Among 16 crystals that contain selenium, one with a band gap of 1.66 eV within 0.10 eV is the goal. We compute the band gap candidate by candidate with TPSS in VASP. A prior relaxation with r2SCAN supplies the crystal structures for these calculations.

Each candidate's mean atomic mass is known in advance, as the following table shows.

```
candidate    structure  mean atomic mass (u)
Ge4Se7S             C2                 72.95
Fe2Se3            R-3c                 69.72
Mg8Se5S3           R3m                 42.84
Ge8Se5S3          C2/m                 67.00
Cd4Te3Se            Cm                113.93
GeSn2Te2Se        P3m1                107.37
HfTiSe4           Cmmm                 90.37
Si4Se7S             C2                 58.10
Al5CuSe8         F-43m                 59.30
AlGa3Cd2Se8         C2                 78.05
GeSb2Te2Se2      I-4m2                104.18
Sn4Se7S             C2                 88.31
Mg2SeS            Pmmn                 39.91
BiP3Te4Se2        Imm2                 97.02
Zn2Cd3Se5          R3m                 86.28
MgHg5Se3S3        P3m1                113.36
```

For crystals that contain selenium, earlier results link a higher mean atomic mass to a smaller band gap in most cases, and the search relies on this link.

For the first candidate, Ge4Se7S, the calculation gives 1.86 eV.

That is too high, so the next candidate has a higher mean atomic mass: AlGa3Cd2Se8, at 78.05 u. It gives 1.72 eV.

This matches the target of 1.66 eV, and the search stops after two runs.